Searching films that contain nickel for a wanted electron affinity

We search 11 films that contain nickel for an electron affinity of 5.85 eV, allowing 0.10 eV either way. One candidate at a time, the electron affinity is calculated with PBEsol in the unnamed code. Earlier calculations give us a starting point: the mean nearest-neighbour distance of each candidate, shown in the table below.

\begin{tabular}{lrrr}
\hline
candidate & crystal structure & film & mean nearest-neighbour distance (Å) \\
\hline
Y2ZnNiO6(11-20) & R-3 & 8.1 Å & 1.94 \\
TiNiO3(0001) & R-3 & 9.0 Å & 1.87 \\
CsNiCl3(11-20) & P6\_3/mmc & 10.6 Å & 2.56 \\
MnNiF6(11-20) & R-3 & 12.4 Å & 1.81 \\
MgNiO3(0001) & R-3 & 13.5 Å & 1.88 \\
NiMoO4(110) & Cmcm & 4.7 Å & 1.84 \\
BaY2NiO5(100) & Immm & 7.5 Å & 2.17 \\
HfNiGe(110) & half-Heusler & 8.2 Å & 2.43 \\
BaNiF6(11-20) & R-3m & 3.7 Å & 1.90 \\
NbNiO4(001) & P2/c & 7.5 Å & 1.85 \\
SrNiO2(001) & Cmcm & 7.4 Å & 2.00 \\
\hline
\end{tabular}

Earlier results for films that contain nickel show that those with a larger mean nearest-neighbour distance mostly have a smaller electron affinity. We use this to guide the choice among the candidates.

First up is MgNiO3(0001). Its electron affinity is 6.39 eV.

That is too high, so next we take a crystal with a larger mean nearest-neighbour distance: Y2ZnNiO6(11-20), whose mean nearest-neighbour distance is 1.94 Å. It gives 5.88 eV.

This is the crystal that meets the target, found after two runs.